Tuning the lattice parameter a of CdO (rock salt) by share of Cd replaced by In

Search over share of Cd replaced by In for CdO (rock salt). Target lattice parameter a: 4.6997 Å within 0.0007 Å. Each run is a PET-OMAD-S calculation in UPET 0.3.1. Calculations can be done for 0, 6.25, 12.5 and 25 % and for no other settings.

The search starts at 6.25 %, which gives 4.7013 Å. The value lies above the target. A second run at 12.5 % should show the direction. It gives 4.7112 Å. The last step went the wrong way. The next run is at 0 %, on the other side. It gives 4.6976 Å. 0 % and 6.25 % are adjacent settings. Their results bracket the target of 4.6997 Å. Neither lies within the tolerance. The nearer one is 6.25 %, giving 4.7013 Å. The target would be reached at about 3.5 % on a straight line between them.